One of 13 crystals of space group R3m that contain silicon is wanted with a transverse speed of sound of 2.074 km/s, within 0.060 km/s. Candidates are calculated one at a time with MACE-MPA-0, using MACE 0.3.16.

What is known beforehand is the mean atomic mass of each crystal, listed in the table below.

```
candidate,mean atomic mass (u)
Si7Ge7SnC,52
TaWSiC,101
In4SiPb,116
Si2Ge5Sn3,78
SiGe9,68
CoNiSi2Ge2,53
Si9Ge5,44
ZrMoSiN,57
NbVSiC,46
Si5Ge3Sn2,60
VSi4C5,22
ZrCoSi2Ge2,59
Co2PdRu2Si10,47
```

The choice is guided by a trend seen in earlier results for crystals of space group R3m that contain silicon: those with a higher mean atomic mass mostly have a lower transverse speed of sound.

The search starts with ZrMoSiN, which gives 2.322 km/s. Being too high, the result points towards a higher mean atomic mass, so Si5Ge3Sn2 is tried next. Its mean atomic mass is 60 u, and it yields 2.775 km/s. The result for Si5Ge3Sn2 moved away from the target, against the rule of thumb, so the mean atomic mass is evidently not all that counts. The search goes on. Being too high, the result points towards a higher mean atomic mass, so Si2Ge5Sn3 is tried next. Its mean atomic mass is 78 u, and it yields 2.282 km/s. Since the value is above the target, the search moves to a crystal with a higher mean atomic mass, namely TaWSiC (101 u), which gives 2.105 km/s. With that, the target of 2.074 km/s is met within the tolerance, and the search has found its crystal after four runs.